The question was which of 15 crystals that contain hafnium had a formation energy of -1.167 eV/atom, within 0.100 eV/atom. We calculated the formation energy one candidate at a time, with PBEsol in Quantum ESPRESSO.

The mean nearest-neighbour distance of every candidate was already known from earlier calculations. Here they are.

| candidate | structure | mean nearest-neighbour distance (Å) |
|---|---|---|
| HfSiO4 | I4_1/amd | 1.711 |
| RbHfCu3Se4 | P-43m | 2.554 |
| Hf2Mo2CN3 | P-6m2 | 2.221 |
| HfSi2GeO8 | I-4m2 | 1.699 |
| Zr2HfSi3N8 | P1 | 1.807 |
| HfMoN2 | P312 | 2.203 |
| Hf2CrCN2 | I4/mmm | 2.161 |
| Hf5B4C | R-3m | 2.359 |
| HfVRe | Imma | 2.725 |
| HfC | P6_3/mmc | 2.205 |
| HfAlTlP2 | P-4m2 | 2.627 |
| Zr3Hf2C2N3 | Immm | 2.265 |
| ZrHf2C2N | I4mm | 2.276 |
| HfTa5N6 | P-62m | 2.095 |
| BaHfSO2 | P4/mmm | 2.360 |

The choice followed earlier results for crystals that contain hafnium. In these, the formation energy was mostly higher where the mean nearest-neighbour distance was larger.

First came HfTa5N6. Its formation energy was -1.433 eV/atom. Too low. The next candidate needed a larger mean nearest-neighbour distance. HfC had 2.205 Å and gave -0.699 eV/atom. From the last two results, a straight line pointed to a mean nearest-neighbour distance near 2.135 Å. We took Hf2CrCN2, whose mean nearest-neighbour distance was 2.161 Å. It gave -1.202 eV/atom. That was within the tolerance, so this crystal was the one sought. No more crystals were tried.